At which pressure does the band gap of Si3SnO8 (C2/m) reach 3.46 eV, within 0.02 eV? This is answered by calculations with PBEsol in VASP. Calculations are available only at the following settings: 0, 3, 6 and 9 GPa.

We begin at 0 GPa, which yields 3.32 eV.

At the outer end of the range, the first run fell short of the target. This leaves one direction open, and the protocol continues with 6 GPa. The value obtained there is 3.58 eV.

A straight line through the last two runs reaches the target at about 3.2 GPa. The nearest available setting is 3 GPa, which gives 3.45 eV.

The result lies close enough to the target of 3.46 eV, and the search stops after three runs.